### Finding the pressure that gives HgF2 (fluorite) a set lattice parameter a

The task: find the pressure that gives HgF2 (fluorite) a lattice parameter a of 5.5375 Å, within 0.0050 Å. We calculate with r2SCAN in GPAW. We restrict the search to the settings we can compute, which are 0, 1.5, 3 and 6 GPa.

We start at 0 GPa. The result is 5.5622 Å.

Physics points the way here: pressure usually shortens the lattice parameters. With the value too high, we pick 3 GPa. The result is 5.5134 Å.

The linear estimate from the last two runs is about 1.5 GPa. The nearest setting we can use is 1.5 GPa. The result is 5.5368 Å.

At 1.5 GPa we get 5.5368 Å. That meets the target, after three runs in total.